The task is set for NbCrW2N4 (P3m1). At which biaxial strain in the (0001) plane does its volume per atom come to 10.15 Å³, within 0.02 Å³? Calculations with CHGNet 0.3.0 in the chgnet package are used to answer this. The runs are limited to -2, -1, 0, +1 and +2 %.

The starting point is 0 %. There, 10.09 Å³ is found. +1 % is chosen next. The reason is that the current value is too low and stretching a crystal usually gives it more volume. The run at +1 % gives 10.19 Å³. Between 0 % and +1 %, no further settings are available. The target of 10.15 Å³ falls between their results, but neither is within the tolerance. The closer value, 10.19 Å³, is given by +1 %. By a straight line between the two results, the target would be reached at about +0.6 %.